## On the biaxial strain in the (0001) plane at which YAl3 (P6_3/mmc) attains a set density

The biaxial strain in the (0001) plane is to be found at which YAl3 (P6_3/mmc) has a density of 3.90 g/cm³, within 0.01 g/cm³. Calculations are done with LDA in SIESTA. Runs can be performed at the following settings only: -3.6, -2.4, -1.2 and 0 %.

First, 0 % is tried, giving 3.79 g/cm³. The value so far is too low. Since stretching a crystal usually lowers its density, -2.4 % was run next. It gave 3.91 g/cm³. The target is reached within the tolerance, and the search is stopped.